Looking for a volume per atom of 21.94 Å³ within 0.60 Å³ among 8 crystals that contain indium, calculating one candidate at a time with PBEsol in VASP 6.6.1. The candidates with their known mean atomic mass:

<table>
<tr><th>candidate</th><th>structure</th><th>mean atomic mass (u)</th></tr>
<tr><td>InAlSb2</td><td>P-4m2</td><td>96.33</td></tr>
<tr><td>In5CuS8</td><td>F-43m</td><td>63.87</td></tr>
<tr><td>ZnInCdPt</td><td>P4mm</td><td>121.92</td></tr>
<tr><td>YIn4N5</td><td>I4/m</td><td>61.82</td></tr>
<tr><td>Al10GaInN12</td><td>C2/m</td><td>25.94</td></tr>
<tr><td>CsRbInAgCl6</td><td>F-43m</td><td>65.38</td></tr>
<tr><td>InAgSe2</td><td>P-4m2</td><td>95.16</td></tr>
<tr><td>InNi4Bi</td><td>F-43m</td><td>93.10</td></tr>
</table>

Among crystals that contain indium, a higher mean atomic mass mostly goes with a larger volume per atom in earlier results. We use that to guide the choice.

The first run is CsRbInAgCl6, giving 27.67 Å³. Too high, so we chose Al10GaInN12, with a lower mean atomic mass of 25.94 u. It gives 8.77 Å³. A straight line through the last two results puts the target at a mean atomic mass of about 53.42 u. Of those left, YIn4N5 (61.82 u) is closest, and it gives 12.94 Å³. Below target. Next is In5CuS8, with a higher mean atomic mass (63.87 u). Result: 21.68 Å³. That matches 21.94 Å³ within the tolerance, so this is our crystal.